Finding the right strain along [010] under uniaxial stress for a target uniaxial stress of NbAlO4 (C2/m)

Using r2SCAN in VASP, we search for the strain along [010] under uniaxial stress that gives NbAlO4 (C2/m) a uniaxial stress of 2.28 GPa, within a tolerance of 0.50 GPa. Keep in mind that the runs are limited to -1.6, -0.8, +0.8 and +1.6 %.

We start at +1.6 % and get 4.48 GPa. So far the result is too high. We know that more stretching needs more tensile stress. That points us to −0.8 %, and this run gives −2.33 GPa. A linear estimate from the last two points puts the target near +0.82 %, so we run at +0.8 %, the closest setting, and get 2.30 GPa. This is within the tolerance, and no further runs are needed.

The following table gathers the runs discussed above and keeps the order in which they were run.

| strain (%) | uniaxial stress (GPa) |
|---|---|
| 1.6 | 4.48 |
| −0.8 | −2.33 |
| 0.8 | 2.30 |